For Mo2TeSeS2 (P3m1), we want to find the biaxial strain in the (0001) plane at which the strain normal to the plane comes to 0.53 %, within 0.10 %. We answer this with calculations using LDA in VASP 6.6.1. The settings available to us are limited to -2.4, -1.2, +1.2 and +2.4 %, so the search has to stay within these values.

We begin at +1.2 %. This first run gives −0.56 %.

The value so far is too low. We know that a crystal that is stretched in a plane usually gets thinner across it, so the next setting should lie on the side this points to. We try −1.2 %, which gives 0.58 %. Because this is within the tolerance, the search is finished after two runs.